The aim is to find the strain along [100] under uniaxial stress at which GaAlAs2 (P-4m2) reaches a mean nearest-neighbour distance of 2.4290 Å, to within 0.0010 Å. We use LDA calculations, run in GPAW. The settings we can compute are limited to -3, -1.5, 0, +1.5 and +3 %.

The first run, at +3 %, gives 2.4411 Å.
So far the result is too high. We know that stretching a crystal usually moves its atoms apart, and that points the search toward +1.5 %. The run with +1.5 % gave 2.4406 Å.
We are getting closer but have not reached the target yet, so we continue to -1.5 %, which gives 2.4289 Å.
The run at -1.5 % gives 2.4289 Å, which meets the target. The search took three runs.

All of the runs mentioned above are gathered in the following table, in the order they were made.

| strain (%) | mean nearest-neighbour distance (Å) |
|---|---|
| 3 | 2.4411 |
| 1.5 | 2.4406 |
| -1.5 | 2.4289 |